The question taken up next concerns SnSiO4 (P2): which share of Si replaced by Ge gives it a lattice parameter c of 9.7924 Å, to within 0.0100 Å? It is settled by calculations with PBE in VASP. Calculations are available at 0, 33.3, 66.7 and 100 % and at no other settings.

The first run, at 66.7 %, gives 9.9510 Å.

Too high as it stands, the result leaves open which direction to take, so a second calculation follows at 100 %. It yields 10.0191 Å.

That step moved the value away from the target. The search therefore turns to the other side, to 0 %, which gives 9.7941 Å.

This lies within the tolerance of the target, and the search ends after three runs.